Calculations with PET-OMat-S in UPET are used to find out which pressure brings the lattice parameter a of Ni2Cu3AgSn2 (R3m) to 4.30 Å, to within 0.01 Å. It should be kept in mind that runs are possible only at 0, 2.5, 5 and 10 GPa.

At 0 GPa, the first calculation gives 4.35 Å.
At this stage the value is too high. Since pressure usually shortens the lattice parameters, the search moved to 2.5 GPa, and the calculation there gave 4.33 Å.
From the last two runs, a straight line would reach the target near 6.3 GPa. Since the nearest available setting is 5 GPa, the next run uses it and gives 4.30 Å.
Since this lies within the tolerance, no further runs are needed.